## On locating a prescribed formation energy among crystals that contain aluminium

One of 14 crystals that contain aluminium with a formation energy of -1.72 eV/atom, within a tolerance of 0.07 eV/atom, is sought. The candidates are calculated in turn with PBEsol, using VASP.

For each candidate, the mean nearest-neighbour distance has already been calculated. The values are given below.

| candidate | structure | mean nearest-neighbour distance (Å) |
|---|---|---|
| AlNi4As3 | P-3m1 | 2.39 |
| TiAl2Ni3 | P-3m1 | 2.49 |
| TiAlWSn3 | Cc | 2.75 |
| Al4CoOs3 | Im-3m | 2.57 |
| Y4AlInN6 | P3m1 | 2.14 |
| AlGaCu2O4 | P-3m1 | 1.88 |
| Y3AlGa2N6 | Cm | 2.01 |
| BaAl2Si2O8 | P-3 | 1.73 |
| Al3GaIn2As3P3 | Cm | 2.41 |
| Al3Cu | Cmmm | 2.72 |
| Al2GaIn2As5 | R3m | 2.49 |
| AlIn2As2P | Cm | 2.46 |
| Al5Ga3As4P4 | Cm | 2.36 |
| Al2CoNi | P4/mmm | 2.46 |

In earlier results for crystals that contain aluminium, the formation energy mostly rises with the mean nearest-neighbour distance, a larger mean nearest-neighbour distance going with a higher formation energy. This trend guides the selection.

For the first candidate, Al3Cu, the calculation gives -0.05 eV/atom. The value is too high. The next candidate is therefore Y4AlInN6, whose mean nearest-neighbour distance is smaller, at 2.14 Å, and for which -1.26 eV/atom is obtained. If the last two results are joined by a straight line, the target corresponds to a mean nearest-neighbour distance of about 1.92 Å. Among the remaining crystals, AlGaCu2O4, at 1.88 Å, lies nearest. It yields -1.77 eV/atom. This crystal is therefore the one that was sought, and the search ends.